We want the strain along [100] under uniaxial stress at which Ba2CuHgO4 (P4/mmm) has a volume per atom of 17.94 Å³, give or take 0.01 Å³, and find it with PBEsol in Quantum ESPRESSO 7.5. We can run calculations at 0, +0.5, +1 and +1.5 % and at no other settings.

The search begins with a run at 0 %, giving 17.87 Å³.

As stretching a crystal usually gives it more volume, and the result so far is too low, +1 % is tried next. It yields 17.93 Å³. This meets the target of 17.94 Å³ within the tolerance, so no further runs are needed.